Picking a candidate from crystals of three elements by maximum zone-centre phonon frequency without LO shift

Among 13 crystals of three elements, we want one whose maximum zone-centre phonon frequency without LO shift is 835.97 cm⁻¹, within 30.00 cm⁻¹. The maximum zone-centre phonon frequency without LO shift is calculated for each candidate in turn, with MACE-MPA-0+D3(BJ) in MACE.

For reference, the known values of mean atomic mass are:

```
candidate,structure,mean atomic mass (u)
KCaF3,cubic perovskite,27
LiCuO,I4/mmm,29
ZnCS3,R-3c,35
HgZnTe2,P-4m2,130
NaAgCl2,P4/mmm,50
Al4GeO8,C2/m,24
Zr5SiN8,R-3m,43
In8As5P3,P2,87
AsPO4,Pnma,28
Zn2BrN,Pnma,56
Sb2Te2Se,Pm,116
HfTiSe4,I4_1/amd,90
Mg2PBr,P-6m2,40
```

Within crystals of three elements, the maximum zone-centre phonon frequency without LO shift is mostly lower when the mean atomic mass is higher, based on earlier results. We lean on that here.

For the first candidate, HgZnTe2, the maximum zone-centre phonon frequency without LO shift is 167.29 cm⁻¹.

Since the value is too low, we try NaAgCl2, which has a lower mean atomic mass of 50 u. Result: 194.07 cm⁻¹.

Below target, so on to Al4GeO8, where the mean atomic mass is lower (24 u). It gives 854.28 cm⁻¹.

That matches the target of 835.97 cm⁻¹, and the search ends with this crystal.